## Determination of the share of Sr replaced by Ba at which Sr2I2O (Ibam) attains a specified lattice parameter c

The aim is to find the share of Sr replaced by Ba at which Sr2I2O (Ibam) has a lattice parameter c of 6.6867 Å, to within 0.0200 Å. Calculations were performed with MACE-MPA-0 using MACE. The search is restricted to the computed settings, namely 0, 25, 50, 75 and 100 %.

The search begins at 100 %, where the result is 6.9405 Å. The search began at the end of the range of settings. That result exceeded the target, which leaves settings in only one direction. Accordingly, 50 % followed, with a result of 6.7829 Å. A linear estimate from the last two results places the target near 19 %. The closest setting, 25 %, gives 6.6861 Å. The result is close enough to 6.6867 Å, so no further runs are needed. The search took three runs.